## The density of crystals of space group F-43m and the choice of a candidate

Among 9 crystals of space group F-43m, one with a density of 3.587 g/cm³ to within 0.300 g/cm³ is sought. Each candidate in turn is calculated with WC in SIESTA. The search can draw on the mean atomic mass of each candidate, already known and given in the table below.

| candidate | mean atomic mass (u) |
|---|---|
| Ni2AuSn | 108.27 |
| AlCuAgPd | 76.20 |
| GaInSb2 | 107.02 |
| CuAgPdBi | 121.70 |
| Cs2KGaCl6 | 58.73 |
| NbMnAlCo | 58.44 |
| KNaWCl6 | 50.96 |
| Ni2AgSn | 85.99 |
| Ni2CuSn | 74.91 |

For crystals of space group F-43m, previous results indicate that the density is mostly higher where the mean atomic mass is higher. The search uses this to select candidates.

First, Ni2AgSn is calculated. Its density comes out as 9.870 g/cm³. This is too high, so a crystal with a lower mean atomic mass comes next: KNaWCl6, with a mean atomic mass of 50.96 u. It gives 3.476 g/cm³. The search ends with KNaWCl6, whose value of 3.476 g/cm³ lies within the tolerance, after two runs.